For 12 crystals that contain germanium I look for a net spin moment per atom of 0.31 μB, allowing 0.06 μB. The net spin moment per atom is calculated in VASP 6.6.1 with PBE, one candidate after another.

I list the mean nearest-neighbour distance of each candidate as found in earlier calculations.

```
candidate           mean nearest-neighbour distance (Å)
TaVGe2 (R-3m)                                      2.55
Co4GeBi (P-6m2)                                    2.43
Fe3Mo3GeSn (Pm)                                    2.59
CrCuGe2O6 (R3)                                     1.92
LaMn2Ge2C (P4/mmm)                                 2.29
Mn6GePb (P4/mmm)                                   2.62
Fe9Pt2Ge (Cmmm)                                    2.58
CrCoGe2 (P2_1)                                     2.39
NdMn6SiGe5 (P-6m2)                                 2.53
EuNi2Ge2 (I4/mmm)                                  2.55
EuRu2Ge2 (I4/mmm)                                  2.62
Mn2Co4HgGe (R-3m)                                  2.44
```

I choose candidates with the help of earlier results for crystals that contain germanium: in these, the mean nearest-neighbour distance and the net spin moment per atom mostly rise together, so a larger mean nearest-neighbour distance points to a larger net spin moment per atom.

For EuNi2Ge2, the first candidate, the result is 1.38 μB.

Too high. I therefore pick CrCoGe2, whose mean nearest-neighbour distance is smaller at 2.39 Å, and obtain 0.22 μB.

A linear estimate from the last two results places the target near a mean nearest-neighbour distance of 2.40 Å. The closest remaining candidate is Co4GeBi (2.43 Å). It gives 0.34 μB.

The result 0.34 μB for Co4GeBi lies close enough to 0.31 μB, and I stop here, having made three runs.